Which of the 13 crystals of four elements has an elastic constant C33 of 419.86 GPa? A result within 20.00 GPa is accepted, and the elastic constant C33 is obtained for each candidate separately from PET-OMat-S calculations in UPET. The table below lists the volume per atom of the candidates, taken from earlier calculations.

| candidate | structure | volume per atom (Å³) |
|---|---|---|
| HfNb5CN5 | P4mm | 11.3 |
| K2TiMoO6 | P4/mmm | 12.4 |
| NaFeNiAs2 | I-4m2 | 17.5 |
| HfTaVC2 | R3m | 12.6 |
| Sn8Te4SeS3 | R-3m | 29.1 |
| Ba2Pd4As3P | P4mm | 22.4 |
| GaAgHg2S4 | I-42m | 24.5 |
| Rb2HfCdTe4 | P-6m2 | 42.7 |
| Mg3Cd3TeS5 | P3m1 | 26.1 |
| Al3Ga2As2P3 | R3m | 21.9 |
| Zn4TeSeS2 | P-4m2 | 23.2 |
| Al3In3PN5 | P3m1 | 14.4 |
| VCo6Si3Ge3 | P6mm | 12.3 |

The selection is guided by earlier results for crystals of four elements, in which a larger volume per atom mostly accompanies a lower elastic constant C33. The first candidate chosen is Ba2Pd4As3P. Its elastic constant C33 is calculated as 73.18 GPa. As the result is too low, HfNb5CN5 is taken next, its volume per atom of 11.3 Å³ being smaller. The calculation gives 489.76 GPa. From a linear estimate based on the last two results, the target should be met at a volume per atom near 13.2 Å³. The closest candidate left is HfTaVC2, with 12.6 Å³, for which 413.43 GPa is obtained. This crystal meets the target within the tolerance, and no further candidates are examined after three runs.